The goal is the pressure at which CuIrMo2 (Pmm2) has a lattice parameter a of 2.6818 Å, to within 0.0010 Å. Runs use LDA in SIESTA 5.4.2. Runs are only possible at the settings 0, 2, 4, 6 and 8 GPa.

At 0 GPa, the calculation gives 2.6868 Å. The value so far is too high. Since pressure usually shortens the lattice parameters, the next setting is 2 GPa, which gives 2.6816 Å. This meets the target of 2.6818 Å within tolerance, and the search ends after two runs in total. The runs suggest, by interpolation, that exactly 2.6818 Å lies at about 1.92 GPa.